Be12Pt (I4/mmm): setting the volume per atom by strain along [001] under uniaxial stress

This section looks for the strain along [001] under uniaxial stress that brings the volume per atom of Be12Pt (I4/mmm) to 8.550 Å³ within 0.008 Å³. Each run is a PBE calculation in the unnamed plane-wave code. The available settings are 0, +0.75, +1.5 and +2.25 %. Nothing in between can be computed.

Our starting point is 0 %, with a result of 8.445 Å³. The result so far is too low. Since stretching a crystal usually gives it more volume, the next run uses +0.75 %, which gives 8.496 Å³.

Fitting a straight line to the last two points gives about +1.54 %. The closest setting we can use is +1.5 %, with a result of 8.547 Å³. This value is close enough to the target, and we stop after three runs.